Searching among crystals that contain nitrogen for a target minimum direct gap

Among 10 crystals that contain nitrogen, a crystal is sought with a minimum direct gap of 2.415 eV, within a tolerance of 0.080 eV. The minimum direct gap of each candidate is calculated in turn with LDA, using Elk. The structures used here are those obtained from a previous relaxation with PBE. For each candidate, the mean atomic mass is already available and is listed below.

```json
[
  {"candidate": "ScInN2 (R-3m)", "mean atomic mass (u)": 46.9},
  {"candidate": "LuYGaN3 (Imm2)", "mean atomic mass (u)": 62.6},
  {"candidate": "ScInN2 (P4/mmm)", "mean atomic mass (u)": 46.9},
  {"candidate": "Y2ScInN4 (Pmmm)", "mean atomic mass (u)": 49.2},
  {"candidate": "LuAlGaN3 (Imm2)", "mean atomic mass (u)": 52.3},
  {"candidate": "YIn2N3 (Immm)", "mean atomic mass (u)": 60.1},
  {"candidate": "ScAlN2 (R-3m)", "mean atomic mass (u)": 25.0},
  {"candidate": "ScAlInN3 (P3m1)", "mean atomic mass (u)": 38.1},
  {"candidate": "ScAlGaN3 (P3m1)", "mean atomic mass (u)": 30.6},
  {"candidate": "ScGaN2 (R-3m)", "mean atomic mass (u)": 35.7}
]
```

Previous results for crystals that contain nitrogen indicate that the minimum direct gap is mostly smaller where the mean atomic mass is higher. This relation informs the selection.

Y2ScInN4 is calculated first and gives 0.553 eV. Since the value falls short of the target, the next candidate should have a lower mean atomic mass. The choice falls on ScAlN2 (25.0 u), which gives 2.466 eV. This identifies the crystal sought, and the search concludes after two runs.